# On the biaxial strain in the (001) plane required for a given band gap of ZnCd2S3 (C2)

This problem asks for the biaxial strain in the (001) plane that brings the band gap of ZnCd2S3 (C2) to 2.326 eV, within 0.020 eV. Each run is an HSE06@PBE calculation in GPAW 26.7.0. Prior to the calculations, each crystal structure had been relaxed with PBEsol. Runs are possible at -1, 0, +1 and +2 %, and at no intermediate or other setting.

A first run is made at +2 %. It gives 2.212 eV.

The first run, at the extreme setting, gave a value that was too low, which leaves only one direction open. The run at +1 % comes next and yields 2.290 eV.

The last step was in the right direction but not large enough, and the next run, at 0 %, gives 2.367 eV.

Since 0 % and +1 % are adjacent settings whose results enclose the target of 2.326 eV, and neither lies within the tolerance, no suitable setting exists. The best available is +1 %, giving 2.290 eV. A linear estimate between the two results puts the target at about +0.5 %.